This search fixes the biaxial strain in the (0001) plane for which Mo4Se5S3 (P3m1) reaches a strain normal to the plane of 0.4 %, give or take 0.1 %. Calculations: PBE+D3(BJ), GPAW 26.7.0. We can run the calculations only at -1.6, -0.8, +0.8 and +1.6 %.

Starting point +0.8 %. Result: −0.3 %. So far the value is too low, and a crystal that is stretched in a plane usually gets thinner across it. This points to −0.8 % as the next setting. It gives 0.3 %. The value is close enough to 0.4 %, so the search closes after two runs.